This section looks at the strain normal to the plane of Ni8Si7Ge (Pm). We look for the biaxial strain in the (100) plane where it equals 2.4 %, within 0.4 %. All runs use SevenNet-0 in SevenNet 0.13.0. Only the following settings are possible for the runs: -3, -1.5, +1.5 and +3 %.

We begin with a run at +1.5 %. It gives -2.0 %. The value so far is too low. We know that a crystal that is stretched in a plane usually gets thinner across it. So the next run used -1.5 %. It gave 2.3 %. So the target of 2.4 % is met within the tolerance. It took two runs.